For NaAuC2N2 (R-3), we want the pressure at which its band gap equals 1.24 eV within 0.07 eV. Runs with HSE06 in Quantum ESPRESSO 7.5 settle this. We took the crystal structures as relaxed beforehand with r2SCAN. Calculations were possible only at 0, 2.5, 5, 7.5 and 10 GPa.

Our first run is at 0 GPa, and it comes out at 2.23 eV.

With the first run at an extreme setting and its value too high, every remaining setting lies on one side of it. Of these, we take 5 GPa next, and it gives 1.27 eV. With this result inside the tolerance, we can stop the search.